**Finding a crystal with a wanted minimum direct gap among crystals of four elements**

Which of 11 crystals of four elements has a minimum direct gap of 6.995 eV, within 0.200 eV? The minimum direct gap is calculated with HSE06 in Quantum ESPRESSO, one candidate at a time. The calculations start from structures already relaxed with PBE.

Each candidate comes with a known mean atomic mass:

| candidate | structure | mean atomic mass (u) |
|---|---|---|
| MgH4Cl2O2 | C2/m | 14.6 |
| Sr2ScTaO6 | Pmm2 | 49.7 |
| Ba2HfTiO6 | P4mm | 59.7 |
| CsLuS2O8 | C2/m | 41.7 |
| LaYAl2O6 | R32 | 37.8 |
| Na2YAuCl6 | Fm-3m | 54.5 |
| CaZnCdS3 | P3m1 | 52.3 |
| KTaSO2 | P4/mmm | 56.8 |
| Ba2ZrTiO6 | P4/mmm | 51.0 |
| LaScAl2O6 | R32 | 33.4 |
| La3AgSiS7 | P6_3 | 64.8 |

Within crystals of four elements, mean atomic mass and minimum direct gap mostly move in opposite directions in earlier results, with a higher mean atomic mass giving a smaller minimum direct gap. This guides which candidate comes next. First up is Na2YAuCl6, with a result of 3.718 eV. Since the value is too low, LaScAl2O6 follows, with its lower mean atomic mass of 33.4 u. The result is 5.524 eV. Linear estimate from the last two results: a mean atomic mass of about 16.2 u. The closest remaining candidate is MgH4Cl2O2, at 14.6 u, giving 6.908 eV. It is therefore the crystal that was sought, and no further candidates need checking.